Looking through crystals with the rock-salt structure for a crystal with a given electronic permittivity

The task is to find, among 11 crystals with the rock-salt structure, a crystal with an electronic permittivity of 5.6, within 0.1. Each candidate is calculated in turn with LDA in Quantum ESPRESSO.

For each candidate, the band gap is known from earlier calculations and appears below.

| candidate | band gap (eV) |
|---|---|
| LiCl | 6.5 |
| GaN | 0.6 |
| SrSe | 1.9 |
| CaO | 3.5 |
| RbF | 5.7 |
| BeO | 8.6 |
| CaSe | 1.7 |
| MgO | 5.0 |
| SrS | 2.1 |
| MgS | 2.6 |
| MgSe | 1.7 |

Earlier results for crystals with the rock-salt structure show that those with a larger band gap mostly have a lower electronic permittivity. We use this to guide the choice.

We start with RbF, whose electronic permittivity comes out as 2.2. That is too low, so the next candidate should have a smaller band gap: GaN, with 0.6 eV. It gives 7.9. A straight line through the last two results puts the target at a band gap of about 2.7 eV. Of the crystals left, MgS comes nearest, at 2.6 eV, and gives 5.6. With this result within the tolerance, we have found our crystal after three runs in total.